Which of 11 crystals that contain nitrogen has a density of 10.362 g/cm³, within 0.200 g/cm³? We calculate the density with PET-OMat-S in UPET, one candidate at a time.

The known mean atomic mass of all candidates appears in the following table.

| candidate | mean atomic mass (u) |
|---|---|
| ZrHfTiAlN (Amm2) | 71.7 |
| TaNb2N3 (P-6m2) | 68.1 |
| CoNi3N (R3m) | 49.8 |
| La4Ga2N5 (C2/m) | 69.6 |
| HfN (zinc blende) | 96.2 |
| Ge3Sn3N8 (C2) | 49.0 |
| AlBPN (R3m) | 20.7 |
| Ta2NbN3 (P6_3/mmc) | 82.8 |
| ZrNb4N5 (R-3m) | 53.3 |
| ScGaIn2N4 (Cm) | 50.0 |
| Ta2NbCN2 (Amm2) | 82.5 |

To choose among the candidates, the search uses what earlier results show for crystals that contain nitrogen, namely that a higher mean atomic mass mostly comes with a higher density. For HfN, the first candidate, the calculated density is 10.829 g/cm³. Too high, so we pick a crystal with a lower mean atomic mass, namely Ta2NbN3 at 82.8 u. It yields 12.515 g/cm³. With Ta2NbN3, the result departs from the target despite the rule of thumb, so the mean atomic mass alone does not settle it. Since the value is too high, we choose TaNb2N3, with a lower mean atomic mass of 68.1 u. The calculation gives 10.237 g/cm³. That matches the target of 10.362 g/cm³, and the search stops after three runs.